Which of 9 point defects in crystals that contain nitrogen reaches a defect formation energy of 3.98 eV, within 0.30 eV? Each candidate is calculated in turn with MACE-MPA-0 in MACE.

Earlier calculations supply the outward shift of the neighbours of the candidates, which the table below collects.

| candidate | crystal structure | defect | mean outward shift of neighbours (Å) |
|---|---|---|---|
| Al3InN4 | P3m1 | Al vacancy (site 1 of 3), cell of 31 atoms | 0.2 |
| Hf4TiCN4 | R3m | N vacancy (site 1 of 4), cell of 29 atoms | 0.1 |
| Al2Ga3InN6 | Cm | Ga vacancy (site 1 of 3), cell of 35 atoms | 0.3 |
| ScAl3N4 | Pmm2 | Sc vacancy, cell of 31 atoms | 0.2 |
| ScInN2 | P-6m2 | In-on-Sc antisite, cell of 32 atoms | 0.0 |
| AlGa5N6 | P31m | N vacancy (site 3 of 3), cell of 35 atoms | -0.1 |
| GaAlN2 | P-4m2 | Ga-on-Al antisite, cell of 32 atoms | 0.1 |
| ZrTiNbN3 | Imm2 | N vacancy (site 1 of 3), cell of 29 atoms | 0.0 |
| Sc5Al2N7 | C2/m | Al-on-Sc antisite (site 3 of 3), cell of 42 atoms | -0.1 |

Since earlier results for point defects in crystals that contain nitrogen mostly pair a larger outward shift of the neighbours with a higher defect formation energy, the search is steered accordingly. The calculation for the Sc vacancy in ScAl3N4, taken first, yields 8.13 eV. Too high. Moving to a smaller outward shift of the neighbours, the next candidate is the In-on-Sc antisite in ScInN2 (0.0 Å), which gives 3.98 eV. The result meets the target of 3.98 eV within the tolerance, so this is the crystal sought.